### The biaxial strain in the (001) plane at which Al2AsP (Cm) reaches a given volume per atom

For Al2AsP (Cm), the volume per atom should be 22.105 Å³, within 0.050 Å³. Which biaxial strain in the (001) plane gives this? PBE calculations in GPAW are used to find out. The available settings are -1.6, -0.8, 0, +0.8 and +1.6 %, and no others.

Start at 0 %. The result is 22.199 Å³. The current value is too high. Physics tells us that stretching a crystal usually gives it more volume. This points to -0.8 %, which gives 21.936 Å³. The target 22.105 Å³ lies between the results for -0.8 % and 0 %. Neither result is within the tolerance. The closest is 0 %, with 22.199 Å³. A straight line between the two results reaches the target at about -0.29 %.